Maximum zone-centre phonon frequency without LO shift of CdO (rock salt) as a function of biaxial strain in the (111) plane

The aim was to find the biaxial strain in the (111) plane at which the maximum zone-centre phonon frequency without LO shift of CdO (rock salt) reached 258.5 cm⁻¹, within 1.0 cm⁻¹. This was answered with SevenNet-0 calculations in SevenNet 0.13.0. Runs were possible only at the following settings: -1.5, -0.75, 0, +0.75 and +1.5 %.

At 0 %, the first run gave 237.9 cm⁻¹. Too low so far. One run alone could not show the direction, and a second was made at +0.75 %, with 234.3 cm⁻¹. The step had led away from the target, and a run on the other side at −0.75 % gave 247.8 cm⁻¹. The last two runs, joined by a straight line, met the target near −1.94 %. The next run used −1.5 %, as near as was available, and gave 257.9 cm⁻¹. This was within the tolerance, and the search ended after four runs.

The table below records every run in the order in which it was carried out.

```
strain (%)  max. phonon at Γ, no LO shift (cm⁻¹)
0                                          237.9
0.75                                       234.3
−0.75                                      247.8
−1.5                                       257.9
```